Question: which of the 14 crystals of space group Pm that contain iridium has a density of 11.9 g/cm³, within 0.2 g/cm³? I calculate the density with PET-OMat-S in UPET, one candidate at a time.

The candidates with their known mean atomic mass:

| candidate | mean atomic mass (u) |
|---|---|
| Ti2PdIrSi4 | 63 |
| ZrTa2IrSi4 | 95 |
| Mn3AuIrMo3 | 105 |
| Pd2Ir2Si3Ge | 94 |
| Co2Cu3IrWMo | 98 |
| CoNi2Cu4Ir | 78 |
| Pt3IrSi2Ge2 | 122 |
| NiIrSiGe | 88 |
| Ni6PtIrSi8 | 60 |
| ZrV2IrSi4 | 62 |
| Ti2PtIrSi4 | 74 |
| Al4Pt3Ir | 111 |
| ZrNb2IrSi4 | 73 |
| ZrHf4Ti2IrSi8 | 82 |

In earlier results for crystals of space group Pm that contain iridium, mean atomic masses and densities mostly rise together, a higher mean atomic mass with a higher density. That guides which candidate I try.

Run 1 is Pd2Ir2Si3Ge, giving 10.3 g/cm³.

Too low. I switch to a higher mean atomic mass, choosing Al4Pt3Ir at 111 u: 11.9 g/cm³.

This is the crystal sought. Search finished after two runs.